Goal: among 10 point defects in crystals that contain sulfur, find one with a change in volume per atom of 2.464 % (tolerance 0.100 %). Each candidate is calculated separately in VASP 6.6.1 at the r2SCAN level.

Known distance to the site's neighbours values for the candidates, from earlier calculations:

| candidate | crystal structure | defect | mean distance to neighbours (Å) |
|---|---|---|---|
| MgZn2CdS4 | P3m1 | 25% P | 2.4916 |
| ZnHgS2 | P2 | 8.33% I | 2.9510 |
| Cd2SeS | R3m | 12.5% P | 2.5208 |
| CdHg2Se2S | Cmc2_1 | Te-doped, cell of 36 atoms | 2.7896 |
| AlPS4 | I-4 | 12.5% Ge | 2.2087 |
| InAg2BiS4 | Pmn2_1 | 12.5% Cl | 2.8585 |
| CdS | wurtzite | Al-doped, cell of 36 atoms | 2.2933 |
| Ta3S5 | P1 | 10% Cl | 2.5444 |
| TaAgS3 | Cmcm | Nb-doped, cell of 30 atoms | 2.5710 |
| Mg2SeS | P-4m2 | Sb-doped, cell of 32 atoms | 2.7533 |

Guide for the choice: in earlier results for point defects in crystals that contain sulfur, distance to the site's neighbours and change in volume per atom mostly rise together.

Starting with Sb-doped Mg2SeS, the change in volume per atom comes out at 1.888 %. The result lies below the target. The next candidate therefore has a larger distance to the site's neighbours: InAg2BiS4 with 12.5% Cl, at 2.8585 Å, which gives 2.416 %. Close enough to 2.464 %, so this crystal is the answer. Stopped after two runs.